For NiPt (R-3m), the question is which biaxial strain in the (0001) plane yields a density of 15.68 g/cm³ within 0.02 g/cm³. Calculations with MEAM, carried out in LAMMPS, provide the answer. It should be kept in mind that the calculations were restricted to -1, 0, +1 and +2 %.

Starting at 0 %, the result is 15.97 g/cm³. The current value is too high, and the physics offers a clear guide here: stretching a crystal usually lowers its density. Following this, the search turns to +1 %, where the value is 15.82 g/cm³. From a linear estimate based on the last two runs, the target should lie near +1.9 %. A run at the nearest available setting, +2 %, gives 15.68 g/cm³. With the result now inside the tolerance, the search ends. It required three runs in all.

For reference, all of these runs are collected in the following table in the order they were made.

| strain (%) | density (g/cm³) |
|---|---|
| 0 | 15.97 |
| 1 | 15.82 |
| 2 | 15.68 |